The question addressed here is which of 11 crystals that contain lead has a formation energy of -0.534 eV/atom, within 0.070 eV/atom. The formation energy is calculated with SevenNet-0 in SevenNet 0.13.0, one candidate at a time.

The known mean atomic masses of the candidates are listed in the table below.

| candidate | structure | mean atomic mass (u) |
|---|---|---|
| PbTiO3 | I4/mcm | 60.61 |
| Cd2Pb3TeSe4 | Cm | 128.99 |
| Au3Pb2Sb3O8 | R32 | 93.66 |
| BaCaSn4Pb2O12 | P4/mmm | 62.93 |
| CaPbS2 | R-3m | 77.85 |
| HfNbPb2O6 | Fm-3m | 78.18 |
| Si3PbO8 | C2 | 34.95 |
| LiSc4Pb | P-6m2 | 65.66 |
| Hf4Ni4Si3Pb | P-43m | 103.35 |
| Ca2SnPbO6 | P4/mmm | 50.21 |
| TaSnPb2O6 | P4/mmm | 81.01 |

The choice is guided by earlier results for crystals that contain lead, in which those with a higher mean atomic mass mostly also have a higher formation energy. The first candidate is TaSnPb2O6, whose formation energy comes out as -1.765 eV/atom. With the value too low, Cd2Pb3TeSe4 is chosen next for its higher mean atomic mass of 128.99 u. Its result is -0.504 eV/atom. This crystal is therefore the one sought, and the search ends.